**Searching crystals of space group Pmc2_1 that contain sulfur for a target band gap**

The question is which of 8 crystals of space group Pmc2_1 that contain sulfur reaches a band gap of 1.139 eV, within 0.100 eV. I compute the candidates one by one with HSE06@PBE in GPAW 26.7.0. The crystal structures had been relaxed with PBEsol before these calculations. Each candidate's mean atomic mass is known beforehand and appears below.

| candidate | mean atomic mass (u) |
|---|---|
| GeSnSeS | 75.6 |
| GePbSeS | 97.7 |
| MgZn3S4 | 43.6 |
| Zn2SeS | 60.4 |
| La4Se3SO2 | 85.7 |
| LiHS | 13.3 |
| Cd2SeS | 84.0 |
| Ca2ZrHfS6 | 54.2 |

For crystals of space group Pmc2_1 that contain sulfur, a higher mean atomic mass has mostly gone with a smaller band gap in earlier results, and this guided my choice.

My first calculation is for Ca2ZrHfS6 and gives 1.498 eV.

Since the value is above the target, I choose Zn2SeS, whose mean atomic mass is higher at 60.4 u. Its result is 2.833 eV.

The result for Zn2SeS moved away from the target, against the rule of thumb, so the mean atomic mass is not all that counts. I continue the search. Since the value is above the target, I choose GePbSeS, whose mean atomic mass is higher at 97.7 u. Its result is 1.167 eV.

This is the crystal I was looking for.